For AlP (zinc blende), we search for the pressure at which the transverse speed of sound equals 4.175 km/s within 0.010 km/s. All runs use PET-OMAD-S in UPET. The set of possible settings consists of 0, 1.5, 3 and 6 GPa and nothing in between.

We start at 0 GPa and obtain 4.271 km/s. We start at the end of the available settings, and the value comes out too high. The remaining settings all lie on one side, so we take 1.5 GPa next and find 4.222 km/s.

The linear estimate from the last two runs points to about 2.9 GPa. We run at 3 GPa, the closest available setting, and obtain 4.171 km/s. With this run the target 4.175 km/s is met within the tolerance. The search is complete after three runs.